Target for this search: an ionisation energy of 4.90 eV, within 0.06 eV, among 14 films that contain aluminium. The candidates are calculated one by one with PBEsol in GPAW 26.7.0.

The table below lists the mean nearest-neighbour distance of the candidates, taken from previous calculations.

| candidate | crystal structure | film | mean nearest-neighbour distance (Å) |
|---|---|---|---|
| ScAlAsP(100) | Pmn2_1 | 6.1 Å | 2.41 |
| AlSb(110) | zinc blende | 8.7 Å | 2.65 |
| AlBN2(010) | Pmc2_1 | 20.1 Å | 1.66 |
| Li2AlCuAs2(11-20) | R3m | 8.3 Å | 2.44 |
| AlInSbAs(11-20) | R3m | 8.6 Å | 2.57 |
| LiAlS2(11-20) | R3m | 5.6 Å | 2.23 |
| AlIn3As2P2(010) | Cm | 8.3 Å | 2.47 |
| AlGaSe3(010) | Cm | 3.8 Å | 2.36 |
| Al2GaSb2As(100) | Imm2 | 4.2 Å | 2.49 |
| Al3AsP2(11-20) | P3m1 | 7.8 Å | 2.36 |
| AlIn2P3(100) | Imm2 | 8.1 Å | 2.41 |
| Al4SbAs2P(010) | Cm | 6.1 Å | 2.43 |
| Al2S3(0001) | R-3c | 10.9 Å | 2.35 |
| AlIn2Sb2P(010) | Imm2 | 8.8 Å | 2.61 |

Among films that contain aluminium, a larger mean nearest-neighbour distance has in earlier results mostly gone with a lower ionisation energy, and the selection is made accordingly.

1. Starting with AlIn3As2P2(010), the result was 5.20 eV.
2. The result exceeds the target. The next candidate is therefore AlIn2Sb2P(010), whose mean nearest-neighbour distance is larger at 2.61 Å. Its result was 4.56 eV.
3. A linear estimate from the last two results placed the target at a mean nearest-neighbour distance of about 2.54 Å. The nearest candidate left was AlInSbAs(11-20) (2.57 Å), which gave 4.95 eV.

The result matches the target of 4.90 eV, so this is the crystal that was looked for. The search took three runs.